## Finding the pressure that gives Pd4SiGe (P-6m2) a wanted lattice parameter c

Using PBEsol in VASP, we calculate the lattice parameter c of Pd4SiGe (P-6m2) at several values of the pressure until it reaches 5.4947 Å, within 0.0090 Å. Calculations are available only at 0, 3, 6 and 9 GPa, so the answer has to be chosen from among these settings.

Starting at 0 GPa, the result is 5.5678 Å. As the value we have is too high, we use the fact that pressure usually shortens the lattice parameters to decide where to go next. This points to 6 GPa, for which the calculation gives 5.4744 Å. The results at 0 GPa and 6 GPa lie on either side of the target. A run at 3 GPa, between these settings, gives 5.5173 Å. No available setting meets the tolerance. The settings 3 GPa and 6 GPa are neighbours and their results bracket 5.4947 Å, but both miss it by too much. The best we can offer is 6 GPa, which gives 5.4744 Å, while linear interpolation between the two places the target at roughly 4.6 GPa.